**Searching crystals of three elements for a chosen density**

The task is to find, among 11 crystals of three elements, a crystal whose density is 3.81 g/cm³, to within 0.07 g/cm³. Each candidate is calculated in turn with PBE+D3(BJ) in SIESTA. For each candidate we already know the mean atomic mass, as the following table shows.

| candidate | mean atomic mass (u) |
|---|---|
| Ga2SeS (P3m1) | 62.6 |
| Cd2TeSe (P3m1) | 107.8 |
| K2CuF4 (P2_1/c) | 31.1 |
| GaAgCl4 (C2/m) | 53.2 |
| BaLi4N2 (I4_1/amd) | 27.6 |
| Mg3GeO4 (Cmmm) | 26.2 |
| AlGa4As5 (R3m) | 68.0 |
| GaAlAs2 (Pmn2_1) | 61.6 |
| RbK5I6 (C2/m) | 86.9 |
| Na2BrCl (R-3m) | 40.3 |
| MgZnO2 (Cmmm) | 30.4 |

Among crystals of three elements, earlier results show a general pattern: where the mean atomic mass is higher, the density is mostly higher as well. This helps guide the search.

The search starts with GaAlAs2, which gives 4.40 g/cm³. This is too high, so a crystal with a lower mean atomic mass comes next: Na2BrCl, with 40.3 u. It gives 2.81 g/cm³. A straight line through the last two results puts the target at a mean atomic mass of about 53.7 u. Of the remaining candidates, GaAgCl4 comes nearest, with 53.2 u, and gives 3.81 g/cm³. Since the result lies within the tolerance of the target, this is the crystal we were searching for.